We search among 12 crystals that contain cobalt for one with a formation energy of −0.22 eV/atom within 0.04 eV/atom, computing one candidate at a time with PBEsol in Quantum ESPRESSO. Earlier calculations give the mean nearest-neighbour distance for every candidate, as the following table shows.

```
candidate           mean nearest-neighbour distance (Å)
TiNbCo4 (Pmma)                                    2.454
Al3CoCu3 (Imm2)                                   2.475
CoIr (R-3m)                                       2.573
TaCoAgRu (Pmmm)                                   2.639
Mn2FeCo (P4/mmm)                                  2.408
CoSbS3 (P4mm)                                     2.266
MnFe2Co (Immm)                                    2.417
Nb2Co2SiGe (P-4m2)                                2.422
Fe2CoNi (Cmmm)                                    2.475
CdCo2SnO6 (R3)                                    1.940
TiCoSi (P-62m)                                    2.389
Al6CoNi3 (P3m1)                                   2.410
```

Earlier results for crystals that contain cobalt show that those with a larger mean nearest-neighbour distance mostly have a higher formation energy. This guides the choice of the next candidate.

For TaCoAgRu, the first candidate, we obtain a formation energy of 0.06 eV/atom.

The result lies above the target. We move to a smaller mean nearest-neighbour distance and choose Fe2CoNi (2.475 Å), which yields 0.00 eV/atom.

Too high. Next comes TiCoSi, with a smaller mean nearest-neighbour distance of 2.389 Å. We obtain −0.85 eV/atom.

From a linear estimate through the last two points, the target lies at a mean nearest-neighbour distance of about 2.453 Å. TiNbCo4, at 2.454 Å, comes closest and returns −0.24 eV/atom.

With its value inside the tolerance around the target of −0.22 eV/atom, this crystal completes the search after four runs.